**Target mean nearest-neighbour distance within crystals of three elements**

Which of 15 crystals of three elements has a mean nearest-neighbour distance of 1.3662 Å within 0.0500 Å? Mean nearest-neighbour distance is calculated one candidate at a time with r2SCAN+D3(BJ) in the unnamed plane-wave code.

Each candidate with its mean atomic mass, known beforehand:

```
candidate        mean atomic mass (u)
Sn3Se5S (Cm)                     87.0
ZrW2O8 (P-3m1)                   53.4
ZrSnSe4 (P-3m1)                  87.6
TaNbS4 (P-3m1)                   67.0
PtSnTe4 (P3m1)                  137.4
Sb4Se3S3 (P2/m)                  82.0
La2ReO5 (P4/n)                   68.0
Hf3SnS8 (P-3m1)                  75.9
NaTaO3 (R-3)                     50.4
MgH6C2 (P2_1/c)                   6.0
CuRuMo2 (Cmmm)                   89.1
In2CS (P3m1)                     68.4
NbWS4 (P-6m2)                    67.5
MgGeN2 (P3m1)                    31.2
LiC2N3 (Cmcm)                    12.2
```

The search is guided by earlier results for crystals of three elements: where the mean atomic mass is higher, the mean nearest-neighbour distance is mostly larger as well.

For PtSnTe4, the first candidate, mean nearest-neighbour distance is 2.8232 Å. The value is above the target, so the next candidate has a lower mean atomic mass. This is NaTaO3 (50.4 u), which gives 1.9962 Å. The result is too high, which points to a lower mean atomic mass. The next candidate is therefore LiC2N3, with a mean atomic mass of 12.2 u, and it gives 1.3576 Å. Match found after three runs: this crystal meets 1.3662 Å within tolerance.